**Finding the biaxial strain in the (0001) plane that gives MoSi2 (P6_222) a chosen volume per atom**

Using r2SCAN in VASP 6.6.1, I searched for the biaxial strain in the (0001) plane at which MoSi2 (P6_222) has a volume per atom of 13.912 Å³, with a tolerance of 0.030 Å³. It should be said that runs could only be carried out at 0, +1, +2 and +3 %, and no intermediate settings were considered.

A first run was made at 0 %, and the result is 13.318 Å³. It is known that stretching a crystal usually gives it more volume. As the result up to this point was too low, this pointed towards +2 %, which gave 13.702 Å³. The last two runs, joined by a straight line, point to about +3.1 %. At +3 %, the closest setting to that, the value is 13.898 Å³. Since this is within the tolerance, the search stopped at this point, having taken three runs.

For reference, every run is summarised in the following table in the order it was performed.

```
strain (%)	volume per atom (Å³)
0	13.318
2	13.702
3	13.898
```